Matching a prescribed band gap within a set of crystals that contain oxygen

We seek, among 13 crystals that contain oxygen, a crystal whose band gap equals 2.5 eV to within 0.1 eV. Each candidate is computed in turn with G0W0@PBE in VASP. Before the present calculations, each structure was relaxed with PBE.

Below, the candidates are listed with their known mean atomic mass.

| candidate | mean atomic mass (u) |
|---|---|
| Na2O (antifluorite) | 21 |
| ZrSiO4 (P-4m2) | 31 |
| TiSi2O6 (C222) | 22 |
| NaNbO2 (P6_3/mmc) | 37 |
| Rb2Sn2O3 (R-3m) | 65 |
| Rb2TaNbO6 (Fm-3m) | 54 |
| Hf3TiO8 (I-42m) | 59 |
| Na3BrO (Pm-3m) | 33 |
| LaTaPb2O6 (C2/m) | 83 |
| ScAlIn2O6 (P-6m2) | 40 |
| KLiSO (P3m1) | 24 |
| ZrHfPb2O6 (P4mm) | 78 |
| KNbO3 (P4mm) | 36 |

Guided by earlier results for crystals that contain oxygen, in which a higher mean atomic mass mostly accompanies a smaller band gap, the search picks candidates accordingly.

The calculation for Na2O comes first and returns 3.5 eV.

Since the value is too high, KNbO3 is tried next, having a higher mean atomic mass of 36 u. It yields 2.8 eV.

A straight line through the last two results puts the target at a mean atomic mass of about 42 u. Closest among those left is ScAlIn2O6 (40 u), which gives 3.5 eV.

Against expectation, ScAlIn2O6 moves the result away from the target, so more than mean atomic mass is at work. The search proceeds. A higher mean atomic mass is needed, and Rb2TaNbO6 (54 u) is calculated next, returning 2.5 eV.

This crystal is the one sought, and the search ends after four runs.